On the share of N replaced by O at which CaCd2C3N6 (C2/m) attains a set lattice parameter c

The share of N replaced by O is to be found at which CaCd2C3N6 (C2/m) has a lattice parameter c of 5.3574 Å, within 0.0050 Å. Calculations are done with PET-OMat-S in UPET 0.3.1. Runs can be performed at the following settings only: 0, 5.56, 8.33 and 16.67 %.

The first run is made at 5.56 %. Result: 5.3673 Å. This is too high. With one run, the direction is not yet known, so a second run is made at 0 %, giving 5.3539 Å. This result lies within the tolerance, so no further runs are needed. Total: two runs. By interpolation, the exact target of 5.3574 Å corresponds to about 1.45 %.